Searching crystals that contain tellurium for a target band gap

The target is a band gap of 1.953 eV, within 0.070 eV. There are 10 crystals that contain tellurium to choose from. Candidates are calculated one by one, using LDA in FLEUR MaX-R8.1. These calculations used fixed structures. They had been relaxed earlier with PBEsol.

Each candidate comes with a known mean atomic mass. The values are listed here.

| candidate | structure | mean atomic mass (u) |
|---|---|---|
| Mg3TeSe2 | I-4m2 | 59.74 |
| ZnTe | P6_3mc | 96.49 |
| Al2Pt8Te | P4/mmm | 158.38 |
| CrAgTeSe | R3m | 91.61 |
| Bi2SbTe3 | P-3m1 | 153.75 |
| Pb4TeS3 | Pm-3m | 131.57 |
| La2TeO2 | I4/mmm | 87.48 |
| YTlTe2 | R-3m | 137.12 |
| Cd3TeSeS | Imm2 | 95.98 |
| MgZnCd2Te4 | P3m1 | 103.11 |

For crystals that contain tellurium, earlier results link two properties. When the mean atomic mass is higher, the band gap is mostly smaller. The search follows this trend.

1. Start with YTlTe2. The calculation gives 0.302 eV.
2. That is too low. So the next crystal should have a lower mean atomic mass. The choice is La2TeO2, with a mean atomic mass of 87.48 u. It gives 1.974 eV.

This crystal meets the target of 1.953 eV. The search is complete.